We seek the biaxial strain in the (0001) plane that brings the strain normal to the plane of MnFe2 (CdI2 type) to 0.050 %, within 0.008 %, using MACE-MPA-0 calculations in MACE. Runs can be made only at -1.5, -0.75, +0.75 and +1.5 %.

First run, at -0.75 %: 0.024 %. The value so far is too low. Since a crystal that is stretched in a plane usually gets thinner across it, the next setting is -1.5 %, on the side this indicates. It gives 0.045 %. That meets the target of 0.050 % within the tolerance, so no further run is needed.